## MoPbO3 (cubic perovskite): locating the pressure that yields a chosen volume per atom

For MoPbO3 (cubic perovskite), the pressure is sought at which the volume per atom equals 12.72 Å³ to within 0.02 Å³. The volume per atom is calculated with PBE using SIESTA. Calculations could be carried out only at the following settings: 0, 2, 4 and 6 GPa.

The first run, at 0 GPa, gave 13.10 Å³. Since the value so far is too high and pressure lowers the volume per atom, the search continued with 2 GPa. This run gave 12.96 Å³.

A straight line through the last two runs reaches the target at about 5.4 GPa. The nearest available setting, 6 GPa, gave 12.72 Å³. The result agrees with the target of 12.72 Å³ within the tolerance, so no further runs are needed. The search took three runs.